Our search covers 10 crystals of space group F-43m. The target is an electronic permittivity of 2.26 with a tolerance of 0.03. Each step is one calculation with PBE in Quantum ESPRESSO.

Earlier calculations provide a useful starting point. The table lists the band gap of every candidate.

\begin{tabular}{lr}
\hline
candidate & band gap (eV) \\
\hline
TiSiO4 & 4.034 \\
KClO4 & 5.188 \\
CsRbGeF6 & 5.977 \\
RbClO4 & 5.250 \\
HfSnO4 & 3.670 \\
RbKHfCl6 & 4.192 \\
CsKGaAgF6 & 2.467 \\
CsRbSnBr6 & 1.321 \\
CsClO4 & 5.338 \\
CsRbSnCl6 & 2.506 \\
\hline
\end{tabular}

In earlier results for crystals of space group F-43m, crystals with a larger band gap mostly show a lower electronic permittivity. The choice of candidate follows this trend.

The search opens with CsRbGeF6, whose electronic permittivity turns out to be 1.98. That is too low, so next we pick a crystal with a smaller band gap: KClO4, at 5.188 eV. It gives 2.04. Drawing a straight line through the last two results, we expect the target near a band gap of 2.295 eV. The closest remaining candidate is CsKGaAgF6 at 2.467 eV, and it gives 2.46. A linear estimate from the last two results points to a band gap of about 3.763 eV. Among the remaining crystals, HfSnO4 is closest at 3.670 eV, and it yields 2.28. This crystal meets the target of 2.26. The search took four runs.